## Which pressure gives the wanted density for Zn3SnO4 (P3m1)

This search looks for the pressure that gives Zn3SnO4 (P3m1) a density of 6.037 g/cm³. The tolerance is 0.020 g/cm³. Each run uses PBEsol in VASP 6.6.1. The search is limited to 0, 2, 4 and 8 GPa. Runs cannot be made at any other setting.

The search starts at 0 GPa. The result is 5.945 g/cm³. The value so far is too low. It is known that pressure raises the density. The next setting is therefore 4 GPa. It gives 6.162 g/cm³. The last two runs suggest, on a straight line, a setting of about 1.7 GPa. The nearest available one is 2 GPa. At 2 GPa, the value is 6.050 g/cm³. The target is met. The search ends here, after three runs.